# Which of the crystals of space group P-4m2 has the band gap we are after

Which of the 11 crystals of space group P-4m2 has a band gap of 0.9 eV, give or take 0.1 eV? I checked one candidate at a time with RPBE calculations in Elk. These calculations start from structures that had already been relaxed with PBE. For guidance I had the mean atomic mass of all candidates already, as in this table.

| candidate | mean atomic mass (u) |
|---|---|
| Ga2SbAs | 84.0 |
| GaInAs2 | 83.6 |
| GaSbN2 | 54.9 |
| Ga2AsP | 61.3 |
| Mg2SeS | 39.9 |
| KNa3Se2 | 44.3 |
| AlGaBi2 | 128.7 |
| YGaN2 | 46.7 |
| K3NaSe2 | 49.7 |
| GaAlN2 | 31.2 |
| ZrHfO4 | 55.6 |

Earlier results for crystals of space group P-4m2 show that those with a higher mean atomic mass mostly have a smaller band gap, so I used that to guide the choice.

Starting with GaAlN2, I got a band gap of 2.7 eV.

To bring the value down, I chose Ga2AsP, with a higher mean atomic mass of 61.3 u, and it gave 0.9 eV.

That matches the target of 0.9 eV, so the search among the crystals ended here after two runs.